For Al2GaBN4 (Pmm2), the pressure is varied until the band gap comes within 0.005 eV of 1.822 eV. All runs use LDA in Quantum ESPRESSO. All calculations start from structures that had been relaxed with rev-vdW-DF2. Only 0, 2, 4 and 8 GPa can be used as settings.

At 0 GPa, the first result is 1.927 eV. The first run sat at the edge of the available settings. It came out too high. Settings on only one side are left to try. The run with 4 GPa gives 1.838 eV. Not far enough yet. The next setting is 8 GPa, further in the same direction. It gives 1.823 eV. The search ends here, after three runs. The result is within the tolerance.